**Crystals of three elements screened for a target density**

Among 16 crystals of three elements, one with a density of 7.39 g/cm³ to within 0.40 g/cm³ was sought. Candidates were calculated one at a time with r2SCAN in the unnamed plane-wave code. For each candidate, the known mean atomic mass is given in the following table.

```
candidate  structure  mean atomic mass (u)
ZrPtGe2       Pmn2_1                   108
SmLuIn2      Heusler                   139
NaAlTe2        I-42d                    76
Co2CuGe2        Pmma                    65
ScAsO4           I-4                    31
Hf3CN2          Cmcm                    96
RuMoN          I-4m2                    70
WSiN2           P3m1                    60
ZrTiO4        P2_1/c                    34
NbWO5           I4mm                    51
Zr2PC          P-3m1                    56
Ta2NbC3         Immm                    82
WMoSe6        P4/mmm                    94
Li2MgAg       P4/mmm                    37
AlWC2           P3m1                    59
NbBiO4          Pnna                    61
```

For crystals of three elements, earlier results indicate that the density is mostly higher where the mean atomic mass is higher. This relation was used to choose candidates. The first candidate is Hf3CN2, with a calculated density of 13.39 g/cm³. Too high. A crystal with a lower mean atomic mass is chosen, Li2MgAg (37 u), and gives 3.43 g/cm³. A linear estimate from the last two results places the target near a mean atomic mass of 60 u, so WSiN2, at 60 u the closest among those left, is calculated next. It yields 9.59 g/cm³. Next, NbWO5 is chosen, since its mean atomic mass of 51 u lies nearest to 52 u, where a straight line through the last two results meets the target. It gives 4.62 g/cm³. The linear estimate based on the last two results is a mean atomic mass of about 56 u. Of the candidates not yet calculated, Zr2PC (56 u) lies nearest and yields 5.94 g/cm³. Below target. Next is AlWC2, chosen for its higher mean atomic mass (59 u), with the result 7.74 g/cm³. The search thus ends with this crystal, which meets the target within the tolerance.